We search 12 crystals of three elements for a maximum zone-centre phonon frequency without LO shift of 630.5 cm⁻¹, allowing a tolerance of 20.0 cm⁻¹. Each candidate is treated individually with UPET at the PET-OMAD-S level.

The candidates and their known mean atomic mass are listed as follows.

```
candidate     structure  mean atomic mass (u)
Al2Cu5Rh           R-3m                    59
Al2CS               R3m                    25
Li2InSn         Heusler                    62
In2Cd3Pt3          Pmm2                   144
Hf4TiN5            C2/m                    83
YPdBi      half-Heusler                   135
Li3MgIn4          P-4m2                    63
LaPd2Si2         I4/mmm                    82
SrIn2H2           P-3m1                    64
YAlO3              P3m1                    33
Ti3WN4            P-3m1                    48
Ti6C5N             C2/m                    30
```

The choice of the next candidate is informed by earlier results for crystals of three elements, in which the maximum zone-centre phonon frequency without LO shift tends to be lower where the mean atomic mass is higher. The initial candidate, Ti6C5N, returns a maximum zone-centre phonon frequency without LO shift of 717.1 cm⁻¹. The value lies above the target. The next candidate, Ti3WN4, has a higher mean atomic mass of 48 u and gives 628.9 cm⁻¹. This identifies the crystal sought, and no further candidates need to be examined.